The thickness of a film with (111) faces at which K2S (antifluorite) reaches a set electron affinity

At which thickness of a film with (111) faces does the electron affinity of K2S (antifluorite) come to 1.28 eV, within 0.01 eV? The search answers this with PBE calculations in VASP. Calculations are available only at 4.3, 8.6, 12.9 and 17.2 Å.

A first calculation at 17.2 Å yields 1.12 eV. The first run used an extreme setting. Its value was too low. Only settings on one side remain. The next run uses 12.9 Å. It gives 1.15 eV. The last step went the right way but not far enough. The next run is at 8.6 Å, further on. It gives 1.19 eV. The change was in the right direction but too small. So the search moves on to 4.3 Å. The value there is 1.28 eV. The tolerance is met. The search took four runs in total.